A screen of crystals of space group P2/m by effective hole mass

Which of 11 crystals of space group P2/m has an effective hole mass of 0.646 mₑ, within 0.020 mₑ? The effective hole mass is calculated for one candidate at a time. The calculations use PBE+D3(BJ) in VASP.

We start from known values. Earlier calculations give the band gap of all candidates, listed here.

| candidate | band gap (eV) |
|---|---|
| Al4Se3S3 | 0.559 |
| W2Se3S | 0.816 |
| Al2PBrCl2 | 1.934 |
| WMoTeSe3 | 0.694 |
| Mo2SeS3 | 0.690 |
| SnPbI4 | 1.876 |
| ScAgI4 | 0.813 |
| ZrSn3S8 | 0.464 |
| Sb2TeSeS | 0.381 |
| AuBiH4O4 | 2.197 |
| SiSnS4 | 0.585 |

Among crystals of space group P2/m, a larger band gap mostly goes with a larger effective hole mass. Earlier results show this. We use it to pick the next candidate.

1. The first calculation is for Al4Se3S3. It gives an effective hole mass of 0.573 mₑ.
2. This lies below the target. A larger band gap should help. WMoTeSe3 is taken next, with a band gap of 0.694 eV. The result is 1.093 mₑ.
3. Draw a straight line through the last two results. It reaches the target near a band gap of 0.578 eV. The closest remaining candidate is SiSnS4, with 0.585 eV. Its result is 0.628 mₑ.

The value lies within the tolerance. The crystal we wanted has been found.